# Search over pressure for a prescribed lattice parameter b of Ga3InSb4 (Amm2)

This section describes a search for the pressure that brings the lattice parameter b of Ga3InSb4 (Amm2) to 8.72 Å, within 0.01 Å. All runs use r2SCAN in the unnamed code. Calculations are available only at the following settings: 0, 1, 2 and 4 GPa.

The search begins at 0 GPa, where the result is 8.83 Å. The present value is too high. As pressure usually shortens the lattice parameters, the appropriate next setting is 1 GPa. The calculation at this setting gives 8.77 Å. On a linear estimate from the last two runs, the target lies near 1.8 GPa. The closest setting available is 2 GPa, and the result there is 8.73 Å. This value agrees with the target of 8.72 Å within the tolerance, so no further run is required.